Among 10 crystals of space group P31m, the aim is to find one with a lattice parameter a of 5.45 Å, within 0.08 Å, by calculating the lattice parameter a with WC in SIESTA for one candidate after another. Listed below is the mean atomic mass of every candidate, which is known in advance.

| candidate | mean atomic mass (u) |
|---|---|
| ScIn5N6 | 58.59 |
| AlGa3In2N6 | 45.82 |
| Al2Ga3InN6 | 38.50 |
| Zn6Te3Se2S | 80.42 |
| Al5GaN6 | 24.06 |
| AlIn5N6 | 57.09 |
| ZnCd5Te6 | 116.09 |
| In6SbAs2P3 | 87.79 |
| MgZn2Si3N6 | 26.95 |
| LiAl3Ag2Te6 | 89.10 |

Among crystals of space group P31m, a higher mean atomic mass has mostly gone with a larger lattice parameter a in earlier results, and this guides the search.

For In6SbAs2P3, the first candidate, the result is 7.43 Å. Since the result is too high, the next candidate has a lower mean atomic mass. This is Al5GaN6, at 24.06 u, and it gives 5.42 Å. Since this is within the tolerance of the target value, this crystal is the one that was looked for, found after two runs.